The aim of this experiment is to find the pressure at which SiGe (P3m1) has a minimum direct gap of 1.192 eV, with a tolerance of 0.008 eV. The runs use GLLB-SC in GPAW. Structural relaxation was not part of these runs. It had been done before, with HSE06. The possible settings for a run are limited to 0, 1.5, 3, 4.5 and 6 GPa, so the answer has to be found among these values.

We begin at 0 GPa, which yields 1.150 eV. The starting setting was the most extreme one available, and the value it produced was too low. It follows that the answer must lie among the settings on one side only. The next step therefore takes 3 GPa, with the result 1.235 eV. A straight line through the last two runs reaches the target at about 1.5 GPa. The nearest available setting is 1.5 GPa, which gives 1.194 eV. With this the target of 1.192 eV is met within the tolerance, and the search is complete.